### Target minimum direct gap for BP (wurtzite): search over biaxial strain in the (0001) plane

The search looks for the biaxial strain in the (0001) plane that brings the minimum direct gap of BP (wurtzite) to 2.80 eV within 0.01 eV, using PBE calculations in GPAW 26.7.0. Only the settings -1, -0.5, 0, +0.5 and +1 % are available for runs.

Run 1 at +0.5 %: 2.71 eV. The value is too low. With only one run the direction is unknown, so the next run probes 0 % and gives 2.74 eV. A straight line through the last two runs reaches the target at about -1.00 %. The nearest available setting, -1 %, gives 2.80 eV. The target is met at -1 %, with 2.80 eV.